Setting the minimum direct gap of HfSeS (P3m1) by adjusting the number of layers

We want the number of layers at which HfSeS (P3m1) has a minimum direct gap of 1.821 eV, give or take 0.004 eV, and find it with r2SCAN+rVV10 in VASP 6.6.1. The geometries used here come from an earlier relaxation with PBE+D3(BJ). The runs are restricted to 1, 2, 3 and 4 layers. No other settings can be used.

The search begins with a run at 1 layer, giving 1.921 eV.
The first setting tried sits at the edge of the range, and the result was too high. Only settings on one side are left to try. 2 layers comes next and yields 1.846 eV.
The last step went the right way but not far enough, so the next run is at 3 layers, further on. It gives 1.823 eV.
That meets the target: at 3 layers, the value is 1.823 eV, close enough to 1.821 eV, after three runs in all.

The table below lists every run described above, in the order they were carried out.

\begin{tabular}{lr}
\hline
layers & minimum direct gap (eV) \\
\hline
1 & 1.921 \\
2 & 1.846 \\
3 & 1.823 \\
\hline
\end{tabular}